## Searching crystals of space group P3m1 for a target band gap

Which of 11 crystals of space group P3m1 has a band gap of 0.44 eV, within 0.05 eV? We calculate the band gap one candidate at a time with r2SCAN+D3(BJ) in GPAW. A relaxation with PBEsol provides the crystal structures for these calculations. The following table gives the mean atomic mass, known in advance, for each candidate.

\begin{tabular}{lr}
\hline
candidate & mean atomic mass (u) \\
\hline
AlGaAuP3 & 64.43 \\
MgZnCd2O4 & 47.31 \\
AlIn2Sb2As & 95.84 \\
Ga3AsP2 & 57.67 \\
CuAgAuSn & 121.77 \\
In3As2P & 87.55 \\
Cu5AuBr6 & 82.84 \\
Ga5SbP6 & 54.68 \\
Si2Sn & 58.29 \\
AlBP2 & 24.93 \\
MgZnPI & 61.89 \\
\hline
\end{tabular}

For crystals of space group P3m1, earlier results link a higher mean atomic mass to a smaller band gap in most cases, and we pick candidates accordingly. The first candidate is Ga5SbP6, and its band gap comes out as 0.00 eV. This is too low, so we move to a crystal with a lower mean atomic mass: AlBP2, with 24.93 u. It gives 0.62 eV. This is too high, so we move to a crystal with a higher mean atomic mass: MgZnCd2O4, with 47.31 u. It gives 0.48 eV. The search therefore ends with this crystal as the one we are looking for.